The aim is to find, among 11 crystals that contain zinc, a crystal whose minimum optical phonon frequency is 27.1 cm⁻¹ within 3.0 cm⁻¹. Each candidate is calculated in turn with MACE-MPA-0+D3(BJ) in MACE.

The mean atomic mass is available for all candidates and appears in the following table.

```
candidate	structure	mean atomic mass (u)
Zn5TeC2	P-62m	60
Zn5CdSe2S4	P3m1	60
ZnTe	wurtzite	96
Mg2Zn4Te3Se3	P3m1	77
ZnSnO2	P2_1/m	54
ZnSnAsP	I2_12_12_1	72
Zn3Cd5S8	Cm	63
MgZn4Te5	R3m	92
Mg3ZnO4	P4/mmm	25
La2ZnO4	I4/mmm	58
CaZn2P2	P-3m1	47
```

Earlier results for crystals that contain zinc show that those with a higher mean atomic mass mostly have a lower minimum optical phonon frequency. This guides the choice among the candidates.

Candidate 1 is CaZn2P2. Its minimum optical phonon frequency is 97.9 cm⁻¹. The value lies above the target. The next choice is MgZn4Te5, with a higher mean atomic mass of 92 u. It gives 25.1 cm⁻¹. This value is within the tolerance. The search ends with this crystal, after two runs.